The question is which of 13 crystals that contain carbon has an elastic constant C33 of 717 GPa, within 20 GPa. The elastic constant C33 is calculated for one candidate at a time with PET-MAD-S 1.6 in UPET 0.3.1.

The formation energy of every candidate is known from earlier calculations. It is listed below.

```
candidate	formation energy (eV/atom)
Li6SeC (P-6m2)	-0.312
Si2Sn3C3 (P3m1)	0.724
Nb2W2CN (P4mm)	-0.607
NbW2CN2 (P-6m2)	-0.609
Si14GeC (P-42m)	0.078
Nb2VCN2 (P3m1)	-1.027
GeSnPb2C2 (P3m1)	1.027
Zr4Al2CN (P-3m1)	-0.990
GeSiC2 (I-42d)	-0.001
LiZnC12 (P6/mmm)	-0.013
GePb5C2 (R3m)	0.795
Si5Ge2C3 (I-4m2)	0.180
CaAs2C (R-3m)	0.099
```

This search draws on earlier results for crystals that contain carbon. In those, the elastic constant C33 was mostly lower when the formation energy was higher. The next candidate is chosen accordingly.

For NbW2CN2, the first candidate, the elastic constant C33 is 610 GPa. The target is higher. Hence Zr4Al2CN is tried, whose formation energy is lower at -0.990 eV/atom. Its value is 224 GPa. The calculation for Zr4Al2CN did not bring the target closer. Clearly the formation energy does not decide alone. The search continues. A result that is too low calls for a lower formation energy. The candidate Nb2VCN2 has -1.027 eV/atom. It yields 720 GPa. This crystal is the one that was looked for.